## Searching crystals of space group I-4 for a wanted effective electron mass

I want to find which of 8 crystals of space group I-4 has an effective electron mass of 0.099 mₑ, within 0.008 mₑ. I calculate the effective electron mass one candidate at a time with MS2 in GPAW 26.7.0.

For reference, here is the minimum direct gap of every candidate from earlier calculations.

| candidate | minimum direct gap (eV) |
|---|---|
| AlGaAg2S4 | 1.80 |
| AlGaAg2Se4 | 1.12 |
| In4SeC2S | 0.63 |
| GeSnSe4 | 1.91 |
| AlGaAg2Te4 | 1.04 |
| BAsO4 | 5.40 |
| Al4SeC2S | 1.77 |
| Ga4SeC2S | 1.67 |

The choice is guided by earlier results for crystals of space group I-4, where a larger minimum direct gap has mostly come with a larger effective electron mass.

The first candidate is BAsO4, and its effective electron mass comes out as 0.658 mₑ. That is too high, so I take a crystal with a smaller minimum direct gap: AlGaAg2Te4, with 1.04 eV. It gives 0.104 mₑ. So this is the one, found after two runs.